**Searching films that contain chlorine for a chosen ionisation energy**

Which of 14 films that contain chlorine has an ionisation energy of 6.31 eV, within 0.04 eV? We calculate the ionisation energy with PBEsol in Quantum ESPRESSO 7.5, one candidate at a time. Earlier calculations give the band gap of each candidate:

| candidate | crystal structure | film | band gap (eV) |
|---|---|---|---|
| Cd2PCl(11-20) | R3m | 6.5 Å | 1.50 |
| CuCl(10-10) | wurtzite | 12.9 Å | 1.12 |
| BaCaH2Cl2(100) | – | 9 Å, Ca at the surface | 3.77 |
| Cs3BrCl2(10-10) | P-3m1 | 8.6 Å | 3.54 |
| Li2AgCl3(010) | Immm | 10.5 Å | 2.97 |
| RbGeCl3(100) | P2_1/m | 5.5 Å | 3.87 |
| RbCl(001) | rock salt | 6.5 Å | 4.81 |
| BaCl2(111) | fluorite | 12.5 Å | 5.44 |
| K4NaCl5(001) | I4/m | 6.1 Å | 4.97 |
| K3Se2Cl3O7(010) | – | 8 Å, Se at the surface | 2.41 |
| RbK5Cl6(010) | C2/m | 13.4 Å | 4.40 |
| BaCSNCl(010) | P2_1/m | 4.6 Å | 4.15 |
| Cu2Ag3Cl5(110) | – | 10 Å, Cu at the surface | 0.57 |
| Ge3Cl(111) | – | 10 Å, H-capped, Cl at the surface | 0.24 |

Among films that contain chlorine, a larger band gap mostly goes with a higher ionisation energy, according to earlier results. This guides our next pick.

Our first choice, Cu2Ag3Cl5(110), yields 5.90 eV.

Since the value lies below the target, we move to a larger band gap and take K3Se2Cl3O7(010), at 2.41 eV. It yields 5.79 eV.

Contrary to the rule of thumb, K3Se2Cl3O7(010) takes us further from the target. Clearly, the band gap is not all that counts. We need a higher value, so we choose BaCSNCl(010), with a larger band gap of 4.15 eV. Its result is 6.49 eV.

A linear estimate from the last two results points to a band gap of about 3.70 eV. We take BaCaH2Cl2(100), at 3.77 eV the closest remaining candidate, and obtain 5.92 eV.

The last two results, on a straight line, place the target at a band gap near 4.03 eV. RbGeCl3(100) lies closest with 3.87 eV and gives 6.34 eV.

The result lies within the tolerance of the target, which makes this the crystal we seek.